### Screening bismuth-doped crystals for a given value of change in volume per atom

This section searches 9 bismuth-doped crystals for one whose change in volume per atom is 0.847 %, within 0.090 %. Each candidate is calculated in turn with r2SCAN in VASP. Earlier calculations provide the distance to the site's neighbours for every candidate, as listed in the table.

| candidate | crystal structure | defect | mean distance to neighbours (Å) |
|---|---|---|---|
| ZrTi2N3 | P-3m1 | Bi-doped, cell of 24 atoms | 2.37 |
| CaSe | rock salt | Bi-doped, cell of 32 atoms | 3.03 |
| Cd4Se3S | P3m1 | Bi-doped, cell of 32 atoms | 2.83 |
| Pt8Si5Ge3 | Pm | Bi-doped, cell of 32 atoms | 2.87 |
| PdIrGe | P4/nmm | Bi-doped, cell of 24 atoms | 2.67 |
| In | bcc | Bi-doped, cell of 32 atoms | 3.30 |
| PtS | P4_2/mmc | Bi-doped, cell of 32 atoms | 2.68 |
| Rb2SnCl6 | Fm-3m | Bi-doped, cell of 36 atoms | 2.60 |
| Nb4Al2CN | P-3m1 | Bi-doped, cell of 32 atoms | 2.72 |

Since earlier results for bismuth-doped crystals show that those with a larger distance to the site's neighbours mostly have a smaller change in volume per atom, the distance to the site's neighbours of each candidate offered a guide to where its change in volume per atom would lie. For the first candidate, Bi-doped ZrTi2N3, the calculated change in volume per atom is 3.339 %. This is above the target, and Bi-doped CaSe is chosen next for its larger distance to the site's neighbours of 3.03 Å. It yields 0.901 %. The crystal therefore meets the condition, and no further candidates need to be checked.